**Screening crystals that contain titanium for a target formation energy**

To find which of 15 crystals that contain titanium has a formation energy of -0.299 eV/atom within 0.050 eV/atom, I calculated the formation energy for one candidate at a time with PBEsol in Quantum ESPRESSO.

For each candidate, the mean nearest-neighbour distance is known from earlier work. The table lists them.

| candidate | structure | mean nearest-neighbour distance (Å) |
|---|---|---|
| Ti2NbVCr2N6 | P-3m1 | 2.07 |
| Zr2Ti2CrN5 | Immm | 2.13 |
| HfTiGe2 | Cmmm | 2.63 |
| KTiPBr | R3m | 2.70 |
| HfTiV2Si4 | Pmmm | 2.52 |
| TiSn2 | I4/mcm | 2.84 |
| TiTaN2 | P-6 | 2.05 |
| ZrTi2WC4 | R-3m | 2.18 |
| TiMoSi | P3m1 | 2.53 |
| TiNi4SiO8 | F-43m | 1.82 |
| Ti3Al2Co2 | C2/m | 2.51 |
| HfTi3N4 | R-3m | 2.13 |
| Ti3Sn | Cmcm | 2.80 |
| Sc2Ti2Se7 | C2/m | 2.46 |
| Ti3NbSi8 | Pmm2 | 2.50 |

Looking at earlier results for crystals that contain titanium, the ones with a larger mean nearest-neighbour distance mostly show a higher formation energy, so the mean nearest-neighbour distance serves as a guide in the choice. The calculation for KTiPBr, the first candidate, gives -0.940 eV/atom. We are below the target, so I chose TiSn2, which has a larger mean nearest-neighbour distance (2.84 Å). The calculation gives -0.289 eV/atom. So this crystal is the one, found after two runs.